**Finding the strain along [0001] under uniaxial stress that gives CoSn (P6/mmm) the volume per atom I want**

Which strain along [0001] under uniaxial stress brings the volume per atom of CoSn (P6/mmm) to 15.98 Å³, within 0.03 Å³, can be answered with LDA calculations in SIESTA, and that is what was done here. The choice is restricted to -3, -1.5, 0, +1.5 and +3 %, since those are the only settings at which runs can be made.

The search begins at 0 %, which gives 16.14 Å³.

Because stretching a crystal usually gives it more volume, a result that is too high points toward -1.5 %. Running that setting gives 16.00 Å³.

That falls within the tolerance, so no further runs are needed.